# Matching a required density among crystals that contain molybdenum

Calculations with vdW-DF-C09 in SIESTA, made for one candidate at a time, are to find which of 10 crystals that contain molybdenum has a density of 7.03 g/cm³, within 0.20 g/cm³. The mean atomic mass of each candidate is already known and is listed below.

```
candidate,mean atomic mass (u)
HfCdMoO6 (P312),53.65
MoC (zinc blende),53.98
CoMo3 (P4/mmm),86.70
CdMoSnO6 (P312),47.01
WMoO4 (P-6m2),57.30
HfNbMoN3 (Imm2),68.23
Mo3Ge2Sn2C3 (P3m1),70.66
NbMo3S8 (Pmm2),53.10
MoSi2 (I4/mmm),50.71
WMoSe4 (P-6m2),99.28
```

Previous results for crystals that contain molybdenum show mean atomic mass and density rising mostly together, those with a higher mean atomic mass having a higher density. This guides the selection.

For CdMoSnO6, the first candidate, the calculated density is 6.14 g/cm³. Too low a result calls for a higher mean atomic mass. The choice falls on WMoO4, whose mean atomic mass is 57.30 u, and it gives 8.43 g/cm³. A straight line through the last two results suggests a mean atomic mass near 51.01 u. MoSi2, at 50.71 u, is the nearest remaining candidate and yields 6.24 g/cm³. The last two results, joined by a straight line, point to a mean atomic mass of about 53.09 u. The next candidate is NbMo3S8, whose mean atomic mass of 53.10 u comes closest, and it gives 5.03 g/cm³. Against the rule of thumb, NbMo3S8 moved the value away from the target. The mean atomic mass alone does not decide the result, and the search continues. To raise the value, a crystal with a higher mean atomic mass is needed. MoC, with 53.98 u, gives 7.06 g/cm³. This crystal meets the target, and the search ends after five runs.